The aim is to find, among 11 crystals with the zinc-blende structure, one with a minimum direct gap of 3.5 eV to within 0.1 eV. I compute the minimum direct gap for one candidate at a time using RPBE+D3 in GPAW.

The mean atomic mass is already known for every candidate and is listed below.

```
candidate  mean atomic mass (u)
BAs                        42.9
ZnSe                       72.2
BP                         20.9
AlSb                       74.4
GaP                        50.3
AlP                        29.0
SiC                        20.0
InP                        72.9
GaAs                       72.3
GaN                        41.9
AlAs                       51.0
```

Since earlier results for crystals with the zinc-blende structure mostly pair a higher mean atomic mass with a smaller minimum direct gap, I use the mean atomic mass to pick which candidate to try. The first candidate is GaN, for which I obtain 1.5 eV. Since the value is too low, the next candidate should have a lower mean atomic mass. I take BP (20.9 u), which yields 3.4 eV. I therefore take this crystal as the one I was looking for, since its result meets the target within the tolerance. In total I made two runs.